# Locating a target elastic constant C12 among crystals of space group P-6m2 that contain sulfur

The task is to pick, from 15 crystals of space group P-6m2 that contain sulfur, a crystal with an elastic constant C12 of 61.24 GPa within 3.00 GPa. We calculate the elastic constant C12 with PET-MAD-S 1.6 in UPET, one candidate at a time. For each candidate the mean nearest-neighbour distance is already known from earlier calculations. These values are collected below.

| candidate | mean nearest-neighbour distance (Å) |
|---|---|
| La2ZrS2N2 | 2.50 |
| Na6CS | 2.64 |
| NaNbSeS | 2.63 |
| Y2Nb2SeSN4 | 2.21 |
| Ba2Cu2CS | 2.51 |
| V2SiS2N2 | 2.07 |
| La2TiS2N2 | 2.42 |
| Ba2Ag2CS | 2.71 |
| ScZn2S3F | 2.41 |
| LiScSeS | 2.54 |
| ZrTi7S8 | 2.49 |
| La2Se2S | 2.92 |
| V2SeS | 2.41 |
| La2SnS2N2 | 2.51 |
| La2HfS2N2 | 2.48 |

In earlier results for crystals of space group P-6m2 that contain sulfur, the mean nearest-neighbour distance and the elastic constant C12 mostly move in opposite directions, those with a larger mean nearest-neighbour distance having a lower elastic constant C12. We follow this trend in choosing.

Starting with La2HfS2N2, we obtain 99.20 GPa. The result is too high. Following the rule of thumb, we pick Na6CS, which has a larger mean nearest-neighbour distance of 2.64 Å, and obtain 35.29 GPa. A straight line through the last two results puts the target at a mean nearest-neighbour distance of about 2.58 Å. Of the remaining candidates, LiScSeS comes nearest with 2.54 Å, and it gives 63.41 GPa. The result agrees with 61.24 GPa within the tolerance, so this is the crystal that was sought.